**Search over strain along [001] under uniaxial stress for a wanted volume per atom of La2LuAlO6 (Pm)**

For La2LuAlO6 (Pm), the strain along [001] under uniaxial stress was sought at which the volume per atom equals 16.367 Å³, within 0.010 Å³. The answer was obtained from PBEsol calculations in VASP 6.6.1. No runs can be made at settings other than -1, 0, +1 and +2 %.

A value of 16.239 Å³ was obtained from the first run, at 0 %. It is known that stretching a crystal usually gives it more volume. With the current value too low, the search was therefore moved to +2 %, where 16.367 Å³ was found. The target of 16.367 Å³ is met within the tolerance, so no further runs were needed.